Our target is a density of states near the Fermi level of 1.12 states/eV per atom, with a tolerance of 0.03 states/eV per atom, somewhere among 12 crystals that contain tantalum. We calculate the candidates one by one with PBEsol in VASP 6.6.1.

We start from the mean nearest-neighbour distance of the candidates, taken from earlier calculations and collected in the table below.

| candidate | mean nearest-neighbour distance (Å) |
|---|---|
| Ta2CS (P6_3/mmc) | 2.286 |
| Ta3VC2 (P3m1) | 2.132 |
| Ta2AlC (R-3m) | 2.343 |
| TaMo3As4 (P-6m2) | 2.549 |
| ZrTa4C5 (R-3m) | 2.231 |
| TaNb2P3 (P-3m1) | 2.507 |
| TaMo3N4 (P2/m) | 2.170 |
| TaV3Si3Ge (Pmm2) | 2.475 |
| Ta2Cu3 (P4/nmm) | 2.580 |
| Ta2Ni (I4/mcm) | 2.542 |
| Sc2TaNbAg4 (Pmm2) | 2.879 |
| HfTaIr6 (Fm-3m) | 2.759 |

Earlier results for crystals that contain tantalum show that those with a larger mean nearest-neighbour distance mostly have a higher density of states near the Fermi level. This guides which candidate to try next.

1. The first candidate is TaMo3As4, and its density of states near the Fermi level comes out as 0.39 states/eV per atom.
2. Too low, so we choose a larger mean nearest-neighbour distance. The next candidate is HfTaIr6 (2.759 Å), which gives 0.52 states/eV per atom.
3. That is too low, so the next candidate has a larger mean nearest-neighbour distance: Sc2TaNbAg4, with 2.879 Å. It gives 1.14 states/eV per atom.

This is the crystal the search was looking for.